### Tuning the mean nearest-neighbour distance of TiO2 (P2_1/c) through the biaxial strain in the (001) plane

Aim: find the biaxial strain in the (001) plane at which TiO2 (P2_1/c) has a mean nearest-neighbour distance of 1.8984 Å, within 0.0010 Å, using PET-OMat-S in UPET 0.3.1. Calculations can be done at -1.6, -0.8, 0 and +0.8 % and at no other settings.

At 0 %, the first run gives 1.9143 Å. Because stretching a crystal usually moves its atoms apart, a value that is too high points to -1.6 % as the next setting. It gives 1.8990 Å. With this result inside the tolerance, the search is complete.